## Determination of the biaxial strain in the (0001) plane that gives Li2TaNbO6 (R3) the required minimum direct gap

Calculations with PBE in CP2K 2026.2 are carried out at several settings of biaxial strain in the (0001) plane in order to determine where the minimum direct gap of Li2TaNbO6 (R3) reaches 3.443 eV, within 0.005 eV. Calculations are available only at the following settings: 0, +1.2, +2.4 and +3.6 %.

An initial calculation at +2.4 % yields 3.480 eV.

The value exceeds the target, but one run alone does not indicate the direction of change. A second calculation at +3.6 % gives 3.440 eV. As this lies within the tolerance, the search terminates here.